Using SevenNet-l3i5 in SevenNet, I look for the pressure at which Si3Ge (P3m1) reaches a lattice parameter a of 3.8977 Å, within 0.0020 Å. The settings I can compute are limited to 0, 0.5, 1 and 2 GPa.

The first run, at 0 GPa, gives 3.9067 Å. My current result is too high, and pressure usually shortens the lattice parameters. I therefore chose 0.5 GPa and obtained 3.8987 Å. This result lies within the tolerance of the target, and I stop after two runs.